### Adjustment of volume per atom to reach the required pressure of Ir (bcc)

Objective: find the volume per atom at which the pressure of Ir (bcc) reaches −24 GPa, within 2 GPa. Method: RPBE calculations in the unnamed code. The accessible settings are limited to 14.652, 15.873, 16.483 and 17.094 Å³.

Run 1 at 15.873 Å³: −10 GPa. A smaller volume means a higher pressure. With the value too high, this points to 16.483 Å³ as the next setting. Result: −18 GPa. By a linear estimate, the target lies at about 16.94 Å³. Running at the nearest available setting, 17.094 Å³, gives −24 GPa. This meets the target. Final setting: 17.094 Å³. Final value: −24 GPa. Runs used: three runs.

For reference, the runs described above are tabulated here in chronological order.

\begin{tabular}{lr}
\hline
volume per atom (Å³) & pressure (GPa) \\
\hline
15.873 & -10 \\
16.483 & -18 \\
17.094 & -24 \\
\hline
\end{tabular}